# Which of the crystals of space group R-3m has the maximum zone-centre phonon frequency without LO shift I was after

I wanted to find, among 9 crystals of space group R-3m, one with a maximum zone-centre phonon frequency without LO shift of 862 cm⁻¹ give or take 30 cm⁻¹. Each candidate was calculated in turn with MACE-MPA-0+D3(BJ) in MACE. Here is the mean nearest-neighbour distance for each candidate, taken from earlier calculations:

```
candidate,mean nearest-neighbour distance (Å)
MnBi2Te2Se2,2.852
Bi2Te2S,3.013
LiAgCl2,2.601
Al2AsCNO,1.964
Ba2CaB2O6,1.736
Li7Au2N3,2.019
Bi2Se3,2.906
HfIN,2.436
Li7Ag2N3,2.031
```

I chose the next candidate using a trend from earlier results: for crystals of space group R-3m, a larger mean nearest-neighbour distance mostly means a lower maximum zone-centre phonon frequency without LO shift.

The first run, on LiAgCl2, gives 291 cm⁻¹. To bring the value up, Al2AsCNO is chosen for its smaller mean nearest-neighbour distance (1.964 Å). Result: 733 cm⁻¹. A linear estimate from the last two results gives a mean nearest-neighbour distance of roughly 1.778 Å, so I went with Ba2CaB2O6 (1.736 Å), the closest left, and got 1177 cm⁻¹. Going through my results again, the search rule says the crystal I want should have a mean nearest-neighbour distance somewhere from 1.736 Å to 1.964 Å. I checked the candidates I haven't run yet, and none of them lands there. The closest value I have is 733 cm⁻¹, for Al2AsCNO, so I'll leave the search at that.